We ask at which share of Nb replaced by W the mean nearest-neighbour distance of Nb (bcc) reaches 2.726 Å, within 0.005 Å, and answer with AM05 calculations in VASP. Here the calculation accepts only a few settings, namely 0, 25, 50, 75 and 100 %.

A first calculation at 25 % gives 2.797 Å. That is too high, and one run does not show which way to go, so we try 75 %. It gives 2.748 Å. A straight line through the last two runs reaches the target at about 97 %. The nearest available setting is 100 %, which gives 2.729 Å. With this value inside the tolerance, the search is complete after three runs.